The goal is an in-plane stress of 3.990 GPa for W2MoSi6 (C222), within 0.900 GPa. The setting varied is the biaxial strain in the (100) plane. Calculations use PBEsol in VASP 6.6.1. Calculations are restricted to the settings -1.6, -0.8, +0.8 and +1.6 %.

The starting setting is -1.6 %. The calculated value there is -9.220 GPa. The current value is too low. It is known that more stretching needs more tensile stress. The search therefore moves to -0.8 %, which gives -4.434 GPa. The linear estimate through the two latest points is +0.61 %. Rounded to an available setting, this is +0.8 %. The calculation there gives 4.103 GPa. This meets the tolerance. The workflow ends the search.